For AlN (P6_3/mmc), we are looking for the thickness of a film with (10-10) faces that gives an electron affinity of 3.223 eV within 0.020 eV. Each run is a PBE+D3 calculation in GPAW. For the geometry, we relied on structures relaxed earlier with PBE. We can carry out the calculations at 5.7, 8.6, 11.5 and 14.3 Å, and at no other settings.

We started at 14.3 Å and got 2.846 eV. A value that is too low from the very end of the range narrows things down to one side. Our next run therefore used 8.6 Å, and it returned 3.010 eV.

That step went the right way but not far enough, so we moved on to 5.7 Å. It gives 3.237 eV. With that inside the tolerance, we can stop. The search used three runs altogether.